**Search over share of In replaced by Al for a wanted volume per atom of In2SbP (Cm)**

The question was which share of In replaced by Al gave In2SbP (Cm) a volume per atom of 25.09 Å³, within 0.30 Å³. It was answered with calculations using PBE in the unnamed code. Runs were possible only at the following settings: 0, 25, 50, 75 and 100 %.

The first run, at 0 %, gave 31.12 Å³. A value that was too high came from the first run, which had used the setting at the end of the range. The search therefore continued with 50 % on the only side left, and this run gave 27.96 Å³. A linear estimate from the last two runs put the target at about 95 %, so the next run was made at the nearest available setting, 100 %. It gave 25.07 Å³. The tolerance was met at this point, and the search ended.

For reference, the runs described above are listed below in the order in which they were made.

```
share replaced (%)	volume per atom (Å³)
0	31.12
50	27.96
100	25.07
```